### Finding the thickness of a film with (11-20) faces that gives MgTe (wurtzite) the desired minimum direct gap

At which thickness of a film with (11-20) faces does the minimum direct gap of MgTe (wurtzite) come to 2.548 eV, within 0.010 eV? The question was answered with PBEsol calculations carried out in Quantum ESPRESSO 7.5. Runs are available at 6.8, 11.4, 16 and 20.5 Å and at no other settings, which means the setting in question can only be one of these.

At 6.8 Å, the first value obtained is 2.710 eV.
With the first run placed at an extreme setting and its result too high, the remaining choices all lay on one side of it. The search therefore continued with 11.4 Å, and the result there was 2.622 eV.
The change went the right way but fell short, and a run further along, at 20.5 Å, yields 2.513 eV.
The runs at 11.4 Å and 20.5 Å fall on either side of the target, and a run at 16 Å, between them, gives 2.553 eV.
The result is within the tolerance of the target, which concludes the search.